A step-by-step search among crystals that contain cadmium for a target shear modulus

The target is a shear modulus of 31.31 GPa, with a tolerance of 0.20 GPa. There are 8 crystals that contain cadmium to choose from. We calculate them one at a time, with Stillinger-Weber in LAMMPS.

For each candidate, the mean nearest-neighbour distance has been calculated before. These values are collected below.

```
candidate	structure	mean nearest-neighbour distance (Å)
Zn2Cd2TeSe2S	R3m	2.5066
Zn3CdSeS3	Cm	2.3904
Cd2SeS	I-42d	2.5558
ZnCd3HgS5	Cm	2.4570
ZnCd3SeS3	R3m	2.4571
Cd5TeSe2S2	Imm2	2.5788
Cd5Hg2S7	R3m	2.5280
Zn6Cd2TeSeS6	Pm	2.4005
```

Here is a useful pattern from earlier results. Among crystals that contain cadmium, the shear modulus is mostly lower when the mean nearest-neighbour distance is larger. This guides the search. We start with Zn2Cd2TeSe2S. The calculation gives 32.47 GPa. The value lies above the target. The next candidate should have a larger mean nearest-neighbour distance. Cd5Hg2S7 has 2.5280 Å, and it gives 36.00 GPa. This step did not help. The result for Cd5Hg2S7 went the wrong way. The mean nearest-neighbour distance is only a rough guide. So we keep searching. Since the result exceeds the target, the next candidate has a larger mean nearest-neighbour distance. We take Cd5TeSe2S2 (2.5788 Å) and find 31.28 GPa. Here we have found the crystal we were looking for. No more candidates need checking.